**Screening crystals that contain cadmium for a target value of density**

Among 10 crystals that contain cadmium, we look for one whose density comes to 8.876 g/cm³ within 0.100 g/cm³, calculating the density with PET-OMat-S in UPET for one candidate after another.

What is known in advance is the mean atomic mass of each candidate, set out below.

```json
[
  {"candidate": "Cd3Hg3TeS5 (P3m1)", "mean atomic mass (u)": 102},
  {"candidate": "Cd8Te7S (Pmmm)", "mean atomic mass (u)": 114},
  {"candidate": "V2MnCdO7 (C2)", "mean atomic mass (u)": 35},
  {"candidate": "Cd2Bi (P6/mmm)", "mean atomic mass (u)": 145},
  {"candidate": "Zn2Cd3SeS4 (R3m)", "mean atomic mass (u)": 68},
  {"candidate": "In4CdP4S (R3m)", "mean atomic mass (u)": 73},
  {"candidate": "CdSb2 (Pna2_1)", "mean atomic mass (u)": 119},
  {"candidate": "Cd2BiBr (P-6m2)", "mean atomic mass (u)": 128},
  {"candidate": "Ti4AlCdC2 (P-6m2)", "mean atomic mass (u)": 44},
  {"candidate": "PrCd3 (R-3m)", "mean atomic mass (u)": 120}
]
```

Previous calculations on crystals that contain cadmium indicate that the density is mostly higher where the mean atomic mass is higher. This relation, limited to crystals that contain cadmium, is used to choose the next candidate. The search starts with PrCd3, and the result is 7.966 g/cm³. The value is below the target, and the next candidate is therefore Cd2Bi, whose mean atomic mass of 145 u is higher. Its result is 8.934 g/cm³. This meets the target 8.876 g/cm³ within the tolerance, and the search among the crystals concludes after two runs.